Screening antimony-doped crystals for a target maximum gap near the Fermi level

Which of the 14 antimony-doped crystals reaches a maximum gap near the Fermi level of 0.354 eV, within 0.050 eV? To answer this, LDA calculations in VASP 6.6.1 are run for one candidate at a time. The table below lists the distance to the site's neighbours for each candidate, taken from earlier calculations.

\begin{tabular}{lrrr}
\hline
candidate & crystal structure & defect & mean distance to neighbours (Å) \\
\hline
Al6As5P & Cm & Sb-doped, cell of 24 atoms & 2.574 \\
WMoS4 & P-6m2 & Sb-doped, cell of 24 atoms & 2.515 \\
Li3Bi & P6\_3/mmc & Sb-doped, cell of 24 atoms & 2.868 \\
SnSiO4 & Cmmm & Sb-doped, cell of 24 atoms & 2.068 \\
GeSn3O8 & Immm & Sb-doped, cell of 24 atoms & 2.036 \\
Si3Ge3N8 & P-6 & Sb-doped, cell of 28 atoms & 2.032 \\
Mg5CdTe6 & C2 & Sb-doped, cell of 36 atoms & 3.021 \\
SiC & zinc blende & Sb-doped, cell of 54 atoms & 2.056 \\
ZnTe & zinc blende & Sb-doped, cell of 32 atoms & 2.538 \\
PbO & P6\_3mc & Sb-doped, cell of 32 atoms & 2.076 \\
SiGeO4 & P-42\_1m & Sb-doped, cell of 24 atoms & 2.036 \\
AlGa4As3P2 & R3m & Sb-doped, cell of 30 atoms & 2.554 \\
Mg2PtO4 & Imma & Sb-doped, cell of 28 atoms & 2.101 \\
SiGeSn2O8 & C2/m & Sb-doped, cell of 36 atoms & 2.021 \\
\hline
\end{tabular}

In earlier results for antimony-doped crystals, the maximum gap near the Fermi level is mostly smaller where the distance to the site's neighbours is larger. This is used to choose the next candidate.

1. First in line is Sb-doped PbO, whose maximum gap near the Fermi level is 1.198 eV.
2. This is too high, so a crystal with a larger distance to the site's neighbours is next: Sb-doped Al6As5P, with 2.574 Å. It gives 1.023 eV.
3. Since the result is above the target, the next candidate has a larger distance to the site's neighbours. The choice is Sb-doped Mg5CdTe6 (3.021 Å), which gives 0.375 eV.

This crystal is the one the search was looking for, found after three runs.